### The biaxial strain in the (0001) plane at which ZrSiC2 (P3m1) reaches a target strain normal to the plane

To find the biaxial strain in the (0001) plane giving ZrSiC2 (P3m1) a strain normal to the plane of -0.442 % (tolerance 0.080 %), a series of PBEsol calculations was carried out in VASP 6.6.1. Calculations are available only at -1.6, -0.8, +0.8 and +1.6 %.

Starting at -0.8 %, the result is 0.419 %. At this stage the result is too high. It is known that a crystal that is stretched in a plane usually gets thinner across it, so the search moved to +1.6 %, which gave -0.859 %. A linear estimate from the last two runs puts the target at roughly +0.82 %. The closest setting available is +0.8 %, and it gives -0.426 %. The result is within the tolerance, and no further runs are needed.